I ran RPBE in SIESTA to find the thickness of a film with (110) faces at which AlN (zinc blende) reaches an ionisation energy of 5.1 eV. The tolerance was 0.1 eV. Any run would have to use one of 4.7, 7.8, 10.9 and 14 Å.

The first run, at 7.8 Å, gives 5.4 eV.

That is too high. One run doesn't show which way to go, so I made a second one at 10.9 Å. It gives 5.5 eV.

The last step moved the result away from the target. 4.7 Å, on the opposite side, gives 5.1 eV.

This one is within the tolerance. The search is finished.